The task here is to find the biaxial strain in the (001) plane at which CaF2 (fluorite) has a minimum optical phonon frequency of 203.53 cm⁻¹, allowing 2.00 cm⁻¹ either way. The calculations use PBEsol in GPAW. For this question, I am limited to 0, +1.5, +3 and +4.5 %.

I begin at 0 %, which gives 252.89 cm⁻¹. Since I began at an extreme setting and the value was too high, every remaining candidate lies on one side of it. I therefore move to +3 % and obtain 221.61 cm⁻¹. The linear estimate from the last two runs puts the target at about +4.7 %. The nearest setting I can use is +4.5 %, and there I get 204.43 cm⁻¹. The result is close enough to the target, so I end the search after three runs.